Adjusting the biaxial strain in its plane to set the band gap of Sb2Te3 (single layer)

This search aims to find the biaxial strain in its plane at which Sb2Te3 (single layer) attains a band gap of 0.786 eV, to within 0.007 eV, using PBE calculations in FLEUR. All structures had previously been relaxed with LDA, a different method from the one used for the properties. Only the settings -1, -0.5, 0, +0.5 and +1 % were available for the calculations, and any answer must be drawn from them.

The search opens with a run at 0 %, which gives 0.752 eV.

The value is too low. Because one run cannot indicate the direction, a second one at +0.5 % is needed, and it gives 0.701 eV.

Following a linear estimate of about -0.33 % from the last two runs, we take the closest available setting, -0.5 %, which gives 0.768 eV.

Drawing a straight line through the last two results places the target near -0.77 %. The run at -1 %, the nearest possible setting, gives 0.789 eV.

That is close enough to the target of 0.786 eV, and the search is complete after four runs.

The table below lists every run described above, in the order in which it was made.

```
strain (%),band gap (eV)
0,0.752
0.5,0.701
-0.5,0.768
-1,0.789
```